Tuning the volume per atom of CoPd3Si4 (Pm) by biaxial strain in the (001) plane

At what biaxial strain in the (001) plane does CoPd3Si4 (Pm) have a volume per atom of 13.55 Å³, within 0.03 Å³? PBEsol runs in the unnamed plane-wave code are used to find out. Runs are possible only at -2.4, -1.2, 0, +1.2 and +2.4 %.

At 0 %, the first result is 13.70 Å³. The value so far is too high. Since stretching a crystal usually gives it more volume, the next setting is −1.2 %. It gives 13.55 Å³. Close enough to 13.55 Å³. The search stops after two runs.